The task is set for InBr (Cmcm). At which biaxial strain in the (010) plane does its minimum optical phonon frequency come to 25.27 cm⁻¹, within 0.70 cm⁻¹? Calculations with AM05 in VASP 6.6.1 are used to answer this. Runs are possible only at -4.5, -3, -1.5 and 0 %.

A first run at 0 % gives 18.38 cm⁻¹.

Too low a value was returned by the first run. That run had been made at an extreme setting. For this reason the remaining candidates all lie on one side, and -3 % is taken next. The result is 26.72 cm⁻¹.

The target lies between the results at -3 % and 0 %. So -1.5 % is tried next, between them. It gives 22.98 cm⁻¹.

Between -3 % and -1.5 %, no further settings are available. The target of 25.27 cm⁻¹ falls between their results, but neither is within the tolerance. The closer value, 26.72 cm⁻¹, is given by -3 %. By a straight line between the two results, the target would be reached at about -2.4 %.